**Screening sheets that contain tellurium for a target ionisation energy**

The aim is to find, among 11 sheets that contain tellurium, a crystal whose ionisation energy is 5.11 eV, to within 0.04 eV. Candidates are calculated one after the other using HSE06 in VASP 6.6.1. Each crystal structure had first been relaxed with r2SCAN+D3(BJ), and these calculations build on that. Earlier calculations already give the band gap for every candidate, as listed here.

| candidate | form | band gap (eV) |
|---|---|---|
| MnBi2Te4 | 2 layers | 1.23 |
| InTe | single layer | 2.23 |
| ThTe3 | single layer | 1.47 |
| BiSbTe2Se | 2 layers | 0.83 |
| Bi2Te2S | single layer | 1.46 |
| Sb2TeSe2 | turned 180°, Se over Se | 1.06 |
| ThTe2I2 | 2 layers | 1.85 |
| Bi2Te3 | single layer | 1.44 |
| Sb2Te3 | 3 layers | 0.57 |
| WMoTeSe3 | 2 layers | 1.44 |
| Sb6Te7Se2 | 2 layers | 0.75 |

Among sheets that contain tellurium, a larger band gap has mostly gone with a higher ionisation energy in earlier results. That is a useful guide for picking the next candidate. First up is ThTe2I2, with a result of 5.90 eV. That is too high, so the next candidate has a smaller band gap: BiSbTe2Se, with 0.83 eV. It gives 5.27 eV. A linear estimate based on the last two results gives a band gap of about 0.57 eV. Since Sb2Te3 is nearest among those left, at 0.57 eV, it is calculated next and gives 4.89 eV. A straight line through the last two results puts the target at a band gap of about 0.72 eV. Of the candidates left, Sb6Te7Se2 comes nearest, at 0.75 eV, and gives 5.10 eV. So this is the crystal in question, and the search stops after four runs.